The task in this exercise is to find the pressure that brings the mean nearest-neighbour distance of HfSiSnO6 (P2) to 1.7517 Å, to within 0.0009 Å, using SevenNet-l3i5 as implemented in SevenNet. Calculations are available only at the following settings: 0, 1.5, 3 and 4.5 GPa.

We begin at 0 GPa and obtain 1.7699 Å. So far the result is too high. We know that pressure usually brings the atoms closer together. Following that, the next run uses 3 GPa and yields 1.7572 Å. The linear estimate from the last two runs is about 4.3 GPa. Taking the nearest setting, 4.5 GPa, we find 1.7519 Å. We have reached the target of 1.7517 Å within the tolerance, so we stop.

Below, the runs just described are set out in the order they were performed.

```
pressure (GPa)  mean nearest-neighbour distance (Å)
0                                            1.7699
3                                            1.7572
4.5                                          1.7519
```